**Tuning the product of resistivity and mean free path of ZrN (rock salt) by varying the pressure**

For ZrN (rock salt), the pressure was varied to bring the product of resistivity and mean free path to 6.63 ×10⁻¹⁶ Ω m², within 0.01 ×10⁻¹⁶ Ω m². Each run was an optB88-vdW calculation in VASP. Runs were possible only at the settings 0, 2.5, 5, 7.5 and 10 GPa, so the calculations were limited to these values.

A first run was made at 0 GPa. It gave 6.71 ×10⁻¹⁶ Ω m². With the first result too high at the outermost setting, only one direction was left to search. I then ran 2.5 GPa, and it gave 6.67 ×10⁻¹⁶ Ω m².

A linear estimate based on the last two runs gave about 5.0 GPa. The run at the nearest available setting, 5 GPa, gave 6.63 ×10⁻¹⁶ Ω m². Since this lay within the tolerance, no further runs were needed, and three runs had been made in total.

The following table summarises the runs described above in the order in which they were performed.

| pressure (GPa) | resistivity × mean free path (×10⁻¹⁶ Ω m²) |
|---|---|
| 0 | 6.71 |
| 2.5 | 6.67 |
| 5 | 6.63 |